We looked for the biaxial strain in the (001) plane at which the volume per atom of MgSn5O6 (P4mm) comes to 17.14 Å³, give or take 0.02 Å³. All runs were done with r2SCAN+D3(BJ) in VASP 6.6.1. Runs exist for -0.8, 0, +0.8 and +1.6 % and for no other settings.

At 0 %, the first result is 17.30 Å³.

So far the result is too high. We know that stretching a crystal usually gives it more volume, so the search moves to -0.8 %. That run gives 17.15 Å³.

This is close enough to the target of 17.14 Å³, and the search ends after two runs.